### Tuning the formation energy of YMgAg (P-62m) through the share of Ag replaced by Au

The aim of this part of the work was to locate the share of Ag replaced by Au for which the formation energy of YMgAg (P-62m) equals -0.24 eV/atom within a tolerance of 0.02 eV/atom. The calculations were carried out with r2SCAN in the unnamed code. Since runs are possible only at 0, 33.3, 66.7 and 100 %, the answer is restricted to these values.

The first calculation, at 0 %, gives -0.12 eV/atom. With the first run at the edge of the range giving too high a value, the search could continue in one direction only, and the run at 66.7 % then gave -0.35 eV/atom.

A straight line through the last two results reaches the target at about 35 %. The nearest available setting is 33.3 %, which gives -0.24 eV/atom. The result is thus within the tolerance, and the search concluded after three runs in total.